Matching a required refractive index within crystals of three elements

Objective: identify which of 9 crystals of three elements has a refractive index of 3.131, within 0.060. The refractive index is calculated with r2SCAN in the unnamed code, one candidate at a time.

Band gap for each candidate, from earlier calculations:

| candidate | structure | band gap (eV) |
|---|---|---|
| HfPtSn | half-Heusler | 1.051 |
| LuYO3 | Cm | 4.355 |
| Ga4AsP3 | Cm | 1.768 |
| Al3As2P | I-4m2 | 1.808 |
| LiSbO3 | R-3 | 3.803 |
| HfSi5N8 | R-3m | 2.446 |
| Ca2Cl3F | Pmn2_1 | 5.317 |
| Na3NbO8 | I-42m | 3.245 |
| SrZn2O3 | Immm | 1.873 |

The choice of candidate follows a trend seen in earlier results for crystals of three elements. There, a larger band gap mostly comes with a lower refractive index. The first candidate is Na3NbO8, with a refractive index of 1.660. Since the value falls short of the target, HfPtSn is chosen next for its smaller band gap of 1.051 eV. Result: 3.840. By a linear estimate from the last two results, the target lies at a band gap near 1.765 eV. Ga4AsP3, at 1.768 eV, is the closest remaining candidate and gives 3.135. This is the crystal sought, and the search ends.